We search 9 point defects in crystals that contain silicon for one with a substitution energy of 1.89 eV, allowing 0.06 eV either way. Each candidate is calculated on its own, with LDA in GPAW. Here is the change in volume per atom for each candidate, as found in earlier calculations:

```
candidate  crystal structure                      defect  change in volume (%)
Si7Ge3                   R3m  Ga-doped, cell of 30 atoms                 0.415
WMoSi3Ge                P4mm  Nb-doped, cell of 24 atoms                 0.968
W2Si3Ge               I4_1md  Sn-doped, cell of 24 atoms                 2.620
Ta2Si                 I4/mcm  As-doped, cell of 24 atoms                 0.459
Si6Ge5C                   Cm  Al-doped, cell of 36 atoms                 0.415
Si3Ge                   P3m1  Ga-doped, cell of 36 atoms                 0.338
Si9Ge                    R3m  Al-doped, cell of 40 atoms                 0.634
Si3As4                 P-43m  Sn-doped, cell of 28 atoms                 1.578
SiO2                P4_2/mnm  Pd-doped, cell of 24 atoms                 3.844
```

Here is a helpful pattern from earlier results: among point defects in crystals that contain silicon, the change in volume per atom and the substitution energy mostly rise together. So we let the change in volume per atom guide our choice.

For Al-doped Si6Ge5C, the first one we try, the substitution energy is 0.30 eV. That is too low, so next we try a crystal with a larger change in volume per atom: Nb-doped WMoSi3Ge, whose change in volume per atom is 0.968 %. It gives 0.00 eV. Here the rule of thumb fails, since Nb-doped WMoSi3Ge gives a value further from the target. The change in volume per atom is not all that matters, so we keep searching. To bring the value up, we go to a crystal with a larger change in volume per atom: Sn-doped Si3As4, at 1.578 %. This gives 0.89 eV. With a straight line through the last two results, the target should be at a change in volume per atom of about 2.263 %. Nearest to that among the rest is Sn-doped W2Si3Ge, at 2.620 %, which gives 1.88 eV. So this is the crystal we were looking for, and the search stops here after four runs.